Searching crystals that contain potassium for a target effective electron mass

This section searches 8 crystals that contain potassium for an effective electron mass of 0.486 mₑ, with a tolerance of 0.010 mₑ. Each candidate is calculated in turn with TASK using GPAW 26.7.0. The geometries had been optimized with PBEsol prior to the calculations reported here.

Earlier calculations give the minimum direct gap of each candidate, listed in the following table.

```
candidate	structure	minimum direct gap (eV)
KLiZnTe2	I-4m2	3.083
K3TeF	Pm-3m	5.182
KLiCdTe2	I-4m2	2.814
KF	rock salt	10.075
KLiMgTe2	I-4m2	4.110
KInS2	R-3m	3.566
KLiHgTe2	I-4m2	1.515
KLaS2	R-3m	4.213
```

Within crystals that contain potassium, earlier results link a larger minimum direct gap to a larger effective electron mass in most cases. The candidates are chosen accordingly.

The search starts with KLiMgTe2, whose effective electron mass comes out as 0.371 mₑ. The result lies below the target. The search therefore moves to K3TeF, whose minimum direct gap is larger at 5.182 eV, and obtains 0.481 mₑ. This is the crystal that was looked for, and the search ends.